The volume per atom of Cd2TeSe (R3m) is to reach 30.8 Å³ within 0.1 Å³. The biaxial strain in the (0001) plane needed is found by calculations with PET-OMAD-S in UPET. Only the settings -2, -1, 0, +1 and +2 % are available for runs.

At +2 % the value is 31.8 Å³.

+1 % comes next, because the value is too high and stretching a crystal usually gives it more volume. It yields 31.5 Å³.

A straight line through the last two results points to about -1.3 %. The nearest setting, -1 %, gives 30.8 Å³.

The search is complete after three runs, as this result lies within tolerance.